# Searching crystals that contain silicon for the desired minimum direct gap

Which of 11 crystals that contain silicon has a minimum direct gap of 5.29 eV, within 0.20 eV? The candidates were calculated one at a time with BLYP in Quantum ESPRESSO to answer this. The crystal structures used here had been relaxed beforehand with PBEsol. Each candidate's mean atomic mass, available before the search, appears in the table below.

\begin{tabular}{lr}
\hline
candidate & mean atomic mass (u) \\
\hline
Si2SnO6 (C222) & 30.1 \\
Hf2SiGe3N8 (Cm) & 51.1 \\
SiGe3Sn2N8 (Cm) & 42.5 \\
TiSiSn2O8 (P-1) & 36.8 \\
Mg2SiO4 (spinel) & 20.1 \\
FeSi (P2\_13) & 42.0 \\
NiSi3P4 (I-42m) & 33.4 \\
Si3Ge3N8 (R3) & 29.6 \\
HfSi2O6 (C222) & 36.7 \\
Li2CdSiO4 (C2/m) & 27.3 \\
Si3Ge4 (R3m) & 53.5 \\
\hline
\end{tabular}

Earlier results for crystals that contain silicon show that those with a higher mean atomic mass mostly have a smaller minimum direct gap, and this guided the choice of candidates.

Starting with Li2CdSiO4, the calculation yields 2.88 eV. Being too low, the result leads to Mg2SiO4, a candidate with a lower mean atomic mass of 20.1 u. Its calculation gives 5.32 eV. This is the crystal the search was looking for, so no further candidates were examined.